Finding a crystal with a set lattice parameter a among crystals of the CsCl type

We have 10 crystals of the CsCl type and want one with a lattice parameter a of 2.98 Å, allowing 0.04 Å. Calculations with SevenNet-0 in SevenNet are made for one candidate at a time.

The table below lists the mean atomic mass of each candidate, which is already known.

\begin{tabular}{lr}
\hline
candidate & mean atomic mass (u) \\
\hline
AlCo & 43.0 \\
NiGe & 65.7 \\
MgIn & 69.6 \\
HfRu & 139.8 \\
MgAu & 110.6 \\
CrFe & 53.9 \\
TiRu & 74.5 \\
TlP & 117.7 \\
PrMg & 82.6 \\
SrCd & 100.0 \\
\hline
\end{tabular}

Among crystals of the CsCl type, a higher mean atomic mass has mostly gone together with a larger lattice parameter a in earlier results, and this guides our choice.

The first candidate is MgIn, and its lattice parameter a comes out as 3.62 Å. Too high, then, and so the next candidate should have a lower mean atomic mass. We take AlCo (43.0 u) and find 2.85 Å. By a straight-line estimate, we want a mean atomic mass of about 47.5 u. The remaining candidate closest to this is CrFe, at 53.9 u, and it gives 2.83 Å. The result for CrFe moved away from the target, against the rule of thumb, so the mean atomic mass is not all that counts. We continue the search. We fall short of the target, so the next candidate is NiGe, with a higher mean atomic mass of 65.7 u. Its result is 2.95 Å. This value is within the tolerance, so this crystal is the one we wanted.